# Finding a crystal with a given minimum direct gap among crystals of space group Cm that contain oxygen

Which of 14 crystals of space group Cm that contain oxygen has a minimum direct gap of 2.252 eV, within 0.050 eV? We calculate the minimum direct gap for one candidate at a time, with HSE06@PBE in GPAW. rev-vdW-DF2 provides the relaxed structures. The calculations here start from them.

Each candidate comes with a known mean atomic mass, listed below.

```
candidate  mean atomic mass (u)
ZnCdGe2O4                    48
MgSn3O4                      56
ZnGe2SnO4                    49
ZnSn3O4                      61
GePb7O8                     103
Zn7GeO8                      41
SrSn3O4                      63
BaSn3O4                      70
CdSnO2                       66
CaSn3O4                      58
MgGeO2                       32
Ge3Sn5O8                     59
GeSn7O8                      64
Ge3Pb5O8                     86
```

The choice follows a trend from earlier results for crystals of space group Cm that contain oxygen: a higher mean atomic mass mostly comes with a smaller minimum direct gap. Candidate one is BaSn3O4. The calculation gives 1.489 eV. Too low. Zn7GeO8 has a lower mean atomic mass, 41 u. Its result is 2.275 eV. That matches the target of 2.252 eV, and we stop here after two runs.